# Determination of the biaxial strain in the (010) plane at which Al2NiPt (P2_1) attains a prescribed mean nearest-neighbour distance

The biaxial strain in the (010) plane at which the mean nearest-neighbour distance of Al2NiPt (P2_1) reaches 2.4578 Å, within 0.0020 Å, is determined from calculations with PBEsol in VASP 6.6.1. The set of settings for which runs are possible is limited to -1.6, -0.8, 0, +0.8 and +1.6 %.

The first calculation, at -0.8 %, gives 2.4480 Å.

It is known that stretching a crystal usually moves its atoms apart. With the value so far too low, 0 % was therefore calculated next, giving 2.4572 Å. The search ends at 0 %, which gives 2.4572 Å and thus meets the target after two runs.